The thickness of a film with (010) faces at which SrCl2 (Pnnm) attains an electron affinity of 2.39 eV, within 0.01 eV, is sought through calculations with PBEsol in Quantum ESPRESSO. The runs are restricted to 6.6, 10, 13.3 and 16.6 Å.

Initially, at 16.6 Å, the value is 2.53 eV. With the first run at the end of the range already too high, the remaining candidates lie on one side. Of these, 13.3 Å comes next and gives 2.50 eV.

The last step went the right way but not far enough, so 10 Å is next, giving 2.46 eV. A further step, to 6.6 Å, yields 2.39 eV. This meets the target within the tolerance and concludes the search.